We look for a crystal with an ionisation energy of 6.903 eV, give or take 0.100 eV, among 11 films with (100) faces. Each candidate is calculated in turn with HSEsol in VASP 6.6.1. Before these calculations, the structures were relaxed with a different method, PBE. The table below gives the band gap for each candidate, taken from earlier calculations.

<table>
<tr><th>candidate</th><th>crystal structure</th><th>film</th><th>band gap (eV)</th></tr>
<tr><td>GaInSbAs(100)</td><td>Pmm2</td><td>19.7 Å</td><td>0.726</td></tr>
<tr><td>Cd2HgTe2Se(100)</td><td>I-4m2</td><td>9.2 Å</td><td>1.527</td></tr>
<tr><td>RbCuTe(100)</td><td>P4/nmm</td><td>9.4 Å</td><td>1.458</td></tr>
<tr><td>AuPS4(100)</td><td>I-4</td><td>6.6 Å</td><td>1.865</td></tr>
<tr><td>LiAgF2(100)</td><td>Pmn2_1</td><td>9.4 Å</td><td>2.775</td></tr>
<tr><td>ZrO2(100)</td><td>P4_2/nmc</td><td>9.1 Å</td><td>4.331</td></tr>
<tr><td>Na2ZnHgSb2(100)</td><td>–</td><td>9 Å, Hg at the surface</td><td>0.229</td></tr>
<tr><td>PdPtS2(100)</td><td>P2/m</td><td>9.2 Å</td><td>1.115</td></tr>
<tr><td>HfO2(100)</td><td>P4_2/nmc</td><td>9.0 Å</td><td>4.511</td></tr>
<tr><td>SnPb4SeS4(100)</td><td>I4mm</td><td>4.3 Å</td><td>2.220</td></tr>
<tr><td>InTe(100)</td><td>I4/mcm</td><td>8.6 Å</td><td>1.020</td></tr>
</table>

For films with (100) faces, earlier calculations show that the ionisation energy is mostly higher where the band gap is larger. We made use of this trend when choosing candidates. We start with PdPtS2(100), which gives 6.241 eV. Since the value is too low, the next choice is AuPS4(100), with a larger band gap of 1.865 eV. Its result is 6.923 eV. This crystal therefore meets the requirement, which completes the search after two runs.